This search asks which of 14 crystals of space group R3 reaches a minimum direct gap of 3.011 eV, within 0.100 eV. We use WC in SIESTA 5.4.2 and calculate one candidate at a time.

Earlier calculations already give the volume per atom of each candidate, as listed in the following table.

```
candidate    volume per atom (Å³)
ScAlGaInO6                   10.7
Al3GaSe6                     20.9
HfZn2GeO6                    10.6
HfZn2SnO6                    11.5
ScGa2InSe6                   23.4
ZrHfCd2O6                    13.1
NaLiBi2O6                    13.7
ScAlGaInSe6                  23.0
HfZn2SiO6                    10.0
NaLiTa2O6                    12.0
Al3GaS6                      17.7
RbLiNb2O6                    16.2
ScGa2InS6                    19.9
ScAlGaInS6                   19.7
```

Our choice was guided by earlier results for crystals of space group R3, which show that those with a larger volume per atom mostly have a smaller minimum direct gap.

The first candidate is ScAlGaInO6, and its minimum direct gap comes out as 2.892 eV. We need to bring the value up, so the next crystal should have a smaller volume per atom. We pick HfZn2SiO6 (10.0 Å³) and get 3.505 eV. We need to bring the value down, so the next crystal should have a larger volume per atom. We pick HfZn2GeO6 (10.6 Å³) and get 3.021 eV. With this result the crystal meets the requirement, and the search stops.